The task is to identify which of 16 crystals of space group Fd-3m reaches a volume per atom of 17.526 Å³ within 0.300 Å³. Calculations with PBEsol in VASP 6.6.1 treat one candidate at a time. The table below lists each candidate together with its mean atomic mass, which is known beforehand.

```
candidate,mean atomic mass (u)
NiPd,82.6
Mg2Re2O7,48.5
CdCu,88.0
Lu2Ti2O7,50.7
Sc2Sn2O7,39.9
Lu2Si2O7,47.1
Ge2Bi2O7,61.4
AlAg,67.4
ZnAg,86.6
Pt3S4,101.9
KTaO3,53.6
Cu3O4,36.4
NaTaO3,50.4
La2Ti2O7,44.1
Ta2Mn2O7,53.1
VAgO3,41.4
```

Earlier results for crystals of space group Fd-3m show that those with a higher mean atomic mass mostly have a larger volume per atom. This guides the choice of candidates.

Starting with AlAg, the volume per atom is found to be 16.683 Å³.

The result lies below the target. The search therefore moves to NiPd, whose mean atomic mass is higher at 82.6 u, and obtains 12.717 Å³.

Against the rule of thumb, the result for NiPd lies further from the target. The mean atomic mass alone does not determine the outcome, so the search proceeds. Because the result is too low, Pt3S4 is calculated next. Its mean atomic mass of 101.9 u is higher, and it yields 17.529 Å³.

With this result the search for a crystal matching 17.526 Å³ is complete.